### On the biaxial strain in the (010) plane required for a given Fermi velocity of CoNi2Pd (Pmm2)

This section seeks the biaxial strain in the (010) plane that brings the Fermi velocity of CoNi2Pd (Pmm2) to 2.18 ×10⁵ m/s within 0.01 ×10⁵ m/s, using a series of PBEsol calculations in GPAW 26.7.0. The set of settings at which calculations were possible is limited to -2.4, -1.2, 0, +1.2 and +2.4 %.

The first calculation, at +2.4 %, gives 2.04 ×10⁵ m/s.

A value that is too low at an extreme setting leaves only one direction open. Accordingly, 0 % was examined next, and it gave 2.17 ×10⁵ m/s. The result is therefore within the tolerance, and the search concludes.